For CsF (rock salt), the pressure that brings the effective hole mass to 1.659 mₑ within 0.010 mₑ was sought through calculations with PBE in FLEUR. The crystal structures had previously been relaxed with PBEsol. Results can be obtained at 0, 1, 2 and 3 GPa, and at no other settings.

At 3 GPa, the first calculation yielded 1.583 mₑ. Since the first run, at the outermost setting, gave too low a value, only one direction was left open. Accordingly, 1 GPa was examined next, and 1.748 mₑ was obtained. A linear estimate from the last two runs places the target near 2.1 GPa. The run was made at 2 GPa, the closest setting available, and gave 1.655 mₑ. The target of 1.659 mₑ was thus met within the tolerance, and no further runs were made.